Runs with PBE in the unnamed code are used to find the biaxial strain in the (11-20) plane at which CoCuSbP (P3m1) reaches a volume per atom of 16.32 Å³. A deviation of up to 0.02 Å³ is accepted. Calculations can be done for -1, 0, +1 and +2 % and for no other setting.

A run at 0 % comes first. It gives 16.02 Å³.

The value so far is too low. We know that stretching a crystal usually gives it more volume. This points to +2 % as the next setting. It gives 16.32 Å³. This falls within the tolerance of the target value, 16.32 Å³. The search ends after two runs.